### Searching crystals that contain sulfur for a given formation energy

The workflow calculates the formation energy of 11 crystals that contain sulfur, one at a time. It stops when a result lies within 0.0300 eV/atom of −0.7226 eV/atom. The calculations use PET-OMAD-S in UPET.

The mean atomic mass of every candidate is already known and is listed below.

| candidate | structure | mean atomic mass (u) |
|---|---|---|
| Pb3SeS2 | I4/mmm | 127.45 |
| CuAgHgPbS4 | I-4 | 88.43 |
| Zn2SeS | P6_3mc | 60.45 |
| Ca3SnS | Pm-3m | 54.20 |
| SnPb3S4 | P4/mmm | 108.57 |
| Cd4PbSe2S3 | I4mm | 91.10 |
| ZnIn4HgS8 | F-43m | 70.12 |
| Hf2Sn2TeS7 | Cm | 78.87 |
| Mg4Se3S | Pm-3m | 45.77 |
| Cd2HgSe2S | Imm2 | 102.57 |
| Cd4SeS3 | P-43m | 78.10 |

For crystals that contain sulfur, earlier results show a trend. Where the mean atomic mass is higher, the formation energy is mostly higher. The choice of candidates follows this trend.

1. Candidate one is CuAgHgPbS4. It yields −0.1817 eV/atom.
2. The target is lower than this result. The next choice is Mg4Se3S, whose mean atomic mass is lower, at 45.77 u. It gives −1.3084 eV/atom.
3. The last two results define a straight line in mean atomic mass. This line meets the target near 67.95 u. ZnIn4HgS8 is nearest to that, at 70.12 u, and gives −0.5799 eV/atom.
4. Fitting a straight line to the last two results gives a mean atomic mass of about 65.35 u. Of the candidates left, Zn2SeS is closest, with 60.45 u. It yields −0.7378 eV/atom.

Its result matches the target of −0.7226 eV/atom within the tolerance. This crystal is the one sought.